**Searching films with (11-20) faces for a target surface energy**

Among 10 films with (11-20) faces, one with a surface energy within 0.1 J/m² of 1.8 J/m² is sought. Calculations with PET-OMAD-S in UPET are run for one candidate at a time.

The table below lists the mean nearest-neighbour distance of each candidate, taken from earlier calculations.

| candidate | crystal structure | film | mean nearest-neighbour distance (Å) |
|---|---|---|---|
| ZnCdTe2(11-20) | P3m1 | 9.0 Å | 2.642 |
| Ta2CN(11-20) | P3m1 | 6.5 Å | 1.991 |
| AlGaInN3(11-20) | P3m1 | 4.9 Å | 1.889 |
| Hf2SN2(11-20) | P6_3/mmc | 5.4 Å | 2.139 |
| AlBN2(11-20) | R3m | 7.2 Å | 1.594 |
| GaAlAs2(11-20) | R3m | 10.0 Å | 2.439 |
| Cd2Pb3Te2S3(11-20) | R3m | 6.3 Å | 2.688 |
| GaP(11-20) | R-3m | 5.8 Å | 2.261 |
| YScInN3(11-20) | P3m1 | 10.1 Å | 2.174 |
| Zr4CN3(11-20) | R-3m | 8.2 Å | 2.178 |

Among films with (11-20) faces, a larger mean nearest-neighbour distance has mostly gone with a lower surface energy in earlier results, and the search uses this as a guide.

1. The search begins with ZnCdTe2(11-20), which gives 0.2 J/m².
2. With the result too low, Ta2CN(11-20) follows, having a smaller mean nearest-neighbour distance of 1.991 Å. It gives 1.8 J/m².

For Ta2CN(11-20), the result of 1.8 J/m² meets the target. In total, two runs were needed.